**Crystals of space group Amm2: screening by band gap**

Which of 10 crystals of space group Amm2 has a band gap of 4.090 eV, within 0.200 eV? To answer this, the band gap is computed for each candidate in turn, with HSEsol in the unnamed code. These calculations used structures relaxed in advance with r2SCAN.

The following table gives the known mean atomic mass of every candidate.

```
candidate   mean atomic mass (u)
Zr2HfTiO8                  44.73
Sr2HfTiO6                  49.76
VWSi2Ge2                   72.70
Ga3InAsP3                  61.48
Ta3VO10                    53.84
Ba2TiPbO6                  62.57
Zr2HfGeO8                  46.80
Al2In2As3P                 67.42
TaWSi2Ge2                  94.37
WMoSi2Ge2                  80.20
```

Previous results for crystals of space group Amm2 show mean atomic mass and band gap varying in opposite directions in most cases, those with a higher mean atomic mass having a smaller band gap. This was used to direct the search.

The first candidate is Ta3VO10, with a calculated band gap of 3.357 eV. The result lies below the target, so Zr2HfGeO8, whose mean atomic mass is lower at 46.80 u, is calculated next. It yields 4.181 eV. Its value lies within the tolerance, and it is thus the crystal sought.